The aim is to find, among 12 crystals that contain selenium, a crystal whose volume per atom is within 0.3 Å³ of 32.3 Å³. Each candidate is calculated in turn with revPBE in SIESTA.

Known values of mean atomic mass for the candidates are given below.

| candidate | structure | mean atomic mass (u) |
|---|---|---|
| Sn2SeS | Pmm2 | 87 |
| Ga2CdSe4 | I-4 | 81 |
| ZnSe | zinc blende | 72 |
| In4TeSe2S | Cm | 97 |
| MoSeO2 | P4/mmm | 52 |
| Hg3TeSeS | P3m1 | 140 |
| CaCdSeS | Pmm2 | 66 |
| MgCdSeS | Pmm2 | 62 |
| Mg2Zn2TeSe3 | Cm | 68 |
| Zn5Te4Se | C2/m | 92 |
| NbTl3Se4 | I-43m | 128 |
| Zn3Cd2Te3Se2 | Cm | 96 |

Among crystals that contain selenium, a higher mean atomic mass has mostly gone with a larger volume per atom in earlier results. The choice is guided by this.

Zn5Te4Se comes first and gives 23.5 Å³.

Since the result is too low, we turn to a higher mean atomic mass and take Hg3TeSeS (140 u). It gives 32.2 Å³.

This result is within tolerance of the target, so this is the crystal sought.